To find which of 10 crystals of space group Cc reaches a band gap of 1.09 eV within 0.20 eV, calculations with PBE in Quantum ESPRESSO are made candidate by candidate.

Listed below is the formation energy of each candidate, taken from earlier calculations.

```
candidate,formation energy (eV/atom)
GaCuSeS,-0.53
Sr2Hf2Pb2Bi,-0.24
Si5GeP8,0.01
GaCuAsCl,-0.30
Al4As3P,-0.52
GaP3O9,-2.06
AlGaInN3,-0.58
Zn3BeTe4,-0.42
HfAu2S3,-0.68
InP3O9,-2.06
```

The choice is guided by earlier results for crystals of space group Cc: in these, a higher formation energy mostly comes with a smaller band gap.

For HfAu2S3, the first candidate, the result is 2.18 eV. Next, because the value is too high, comes Sr2Hf2Pb2Bi, whose formation energy of -0.24 eV/atom is higher. Its result is 0.00 eV. Taking a straight line through the last two results, a formation energy of about -0.46 eV/atom should meet the target. This makes Zn3BeTe4, at -0.42 eV/atom, the next choice, and it gives 1.61 eV. By a linear estimate from the last two results, the target corresponds to a formation energy of about -0.36 eV/atom. The closest remaining candidate, GaCuAsCl at -0.30 eV/atom, gives 0.27 eV. The search ends here without a suitable crystal. Its guiding rule, applied to the results obtained so far, points to a formation energy between -0.42 eV/atom and -0.30 eV/atom, yet no remaining candidate lies in this interval. Closest was Zn3BeTe4, with 1.61 eV.